At which biaxial strain in the (0001) plane does the in-plane stress of Zr2NbN3 (P-3m1) reach 3.405 GPa, within 0.600 GPa? Calculations with PET-MAD-S 1.6 in UPET 0.3.1 answer this. Runs can only be done at -2, -1, +1 and +2 %. Nothing in between is available.

Starting at +2 %, the calculation returns 7.411 GPa.

So far the result is too high. It is known that more stretching needs more tensile stress. This points to +1 % as the next setting, and it gives 3.496 GPa.

This meets the tolerance, which ends the search after two runs.